Among 14 films that contain calcium, we look for an ionisation energy of 4.627 eV, within 0.100 eV, by computing one candidate at a time with HSE06 in VASP. The geometries stem from an earlier relaxation at the PBEsol level.

We list the band gap of all candidates, taken from earlier calculations, in the table below.

\begin{tabular}{lrrr}
\hline
candidate & crystal structure & film & band gap (eV) \\
\hline
Rb2CaH3Br(001) & – & 15 Å, Br at the surface & 4.796 \\
SrCaH4(010) & – & 14 Å, H at the surface & 3.503 \\
K3Ca3Se2C3O7F3(11-20) & – & 8 Å, Se at the surface & 3.735 \\
CaCd2As2(11-20) & P-3m1 & 4.4 Å & 1.701 \\
CaO(001) & – & 14 Å, Ca at the surface & 3.971 \\
Rb2CaH4(001) & – & 15 Å, H at the surface & 4.039 \\
CaTiO3(001) & Pnma & 8.0 Å & 3.832 \\
SrCaAl4Si4(11-20) & – & 8 Å, Sr at the surface & 0.704 \\
Sr4Ca6S5F10(11-20) & – & 10 Å, Sr at the surface & 3.569 \\
CaTe(110) & rock salt & 11.1 Å & 2.093 \\
Ca2SF2(11-20) & – & 10 Å, Ca at the surface & 3.960 \\
Sr2Ca2H7Br(010) & – & 14 Å, Br at the surface & 4.233 \\
CaAgSb(010) & Pnma & 4.6 Å & 1.003 \\
CaBr2(001) & Pnnm & 10.8 Å & 5.508 \\
\hline
\end{tabular}

In earlier results for films that contain calcium, crystals with a larger band gap mostly show a higher ionisation energy. The search relies on this trend. The search begins with CaO(001), which yields 5.052 eV. The result lies above the target, which points to SrCaH4(010) with its smaller band gap of 3.503 eV. It yields 4.502 eV. A straight line through the last two results puts the target at a band gap of about 3.609 eV. Of the remaining candidates, Sr4Ca6S5F10(11-20) comes closest (3.569 eV) and gives 4.623 eV. The calculation for Sr4Ca6S5F10(11-20) gives 4.623 eV and thus meets the target.